I sought the pressure at which the lattice parameter a of Lu4PdGe8 (Pmm2) comes to 3.8877 Å with a tolerance of 0.0030 Å, running CHGNet 0.3.0 calculations in the chgnet package at several settings. Calculations are available only at the following settings: 0, 2.5, 5 and 10 GPa.

The run at 0 GPa, with which I began, gives 3.9495 Å. The value so far is too high. Since pressure usually shortens the lattice parameters, I move to 5 GPa, which gives 3.9021 Å.

I continued in the same direction, to 10 GPa, since the previous step had not gone far enough. The result there is 3.8891 Å. That is close enough to 3.8877 Å, and the search is complete.